## Choice of share of Hf replaced by Zr for a set lattice parameter a of Hf3N4 (I-43d)

Which share of Hf replaced by Zr gives Hf3N4 (I-43d) a lattice parameter a of 7.5236 Å? The tolerance is 0.0020 Å. Runs with PBEsol in the unnamed plane-wave code settle this. Runs are available only at the following settings: 0, 16.7, 66.7 and 83.3 %.

A first calculation at 83.3 % yields 7.5709 Å. The first setting tried was the outermost one available. The value it produced was too high. Only one direction is left open. The next run uses 66.7 % and returns 7.5577 Å. A straight line through the two latest points reaches the target at roughly 24 %. The setting 16.7 % comes closest. The run there gives 7.5300 Å. The last two runs define a straight line. It meets the target at about 5 %. At 0 %, the nearest setting, the value is 7.5194 Å. The results for 0 % and 16.7 % straddle 7.5236 Å. The two settings are neighbours, so no setting lies between them. Neither result is close enough. The closest setting is 0 %, with a value of 7.5194 Å. The target would be reached at about 7 % on a straight line.

Table of runs, in order of calculation:

| share replaced (%) | a (Å) |
|---|---|
| 83.3 | 7.5709 |
| 66.7 | 7.5577 |
| 16.7 | 7.5300 |
| 0 | 7.5194 |